This search asks which of 10 crystals that contain indium has a minimum direct gap of 0.70 eV to within 0.06 eV. Candidates are calculated one by one with LDA, using CP2K. Earlier calculations give the formation energy for every candidate, as listed here.

```
candidate      structure  formation energy (eV/atom)
GaInSeS             P3m1                      -0.578
Al4InSb5             R3m                      -0.167
InS             P6_3/mmc                      -0.634
MgGaInSnN4            Pm                      -0.514
ScInN2          I4_1/amd                      -1.156
Y2AlInN4            P2/m                      -1.350
AlIn3Sb3P            R3m                      -0.138
AlGa2In3Se3S3         Cm                      -0.608
In2BN3              P3m1                      -0.060
Sc2GaInO6             R3                      -2.904
```

Among crystals that contain indium, a higher formation energy has in earlier results mostly gone with a smaller minimum direct gap, and we use this to pick the next candidate. Our first choice is AlGa2In3Se3S3, with a result of 0.63 eV. The result is below the target. Next is InS, with a lower formation energy of -0.634 eV/atom, which gives 0.68 eV. This crystal meets the target of 0.70 eV, so the search stops after two runs.